**Search over biaxial strain in the (001) plane for a set maximum atomic spin moment of MnPS3 (C2/m)**

The question is which biaxial strain in the (001) plane brings the maximum atomic spin moment of MnPS3 (C2/m) to 4.181 μB, within 0.005 μB. Calculations with rev-vdW-DF2 in VASP answer it. Runs are possible only at -3, -1.5, 0, +1.5 and +3 %.

Run one is at 0 %. It gives 4.156 μB. The value falls short of the target. One run cannot show which way to go. A second run at -3 % gives 4.099 μB.

The linear estimate from the last two runs is about +1.3 %. The closest setting on offer is +1.5 %. The result is 4.182 μB. This meets the target of 4.181 μB within the tolerance. The search stops after three runs.

Run log, in order of execution:

| strain (%) | max. spin moment of an atom (μB) |
|---|---|
| 0 | 4.156 |
| -3 | 4.099 |
| 1.5 | 4.182 |